Which biaxial strain in the (001) plane brings the minimum direct gap of Al2GaInP4 (Cm) to 1.52 eV within 0.02 eV? PBEsol runs in VASP 6.6.1 decide it. The settings are limited to -4.5, -3, -1.5 and 0 %.

First run at 0 %: 1.65 eV. With the first run at an end of the range and its value too high, only one direction is left. Running -1.5 % gives 1.63 eV. Not yet there, so further on to -3 %: 1.51 eV. This is within tolerance, and the search ends after three runs.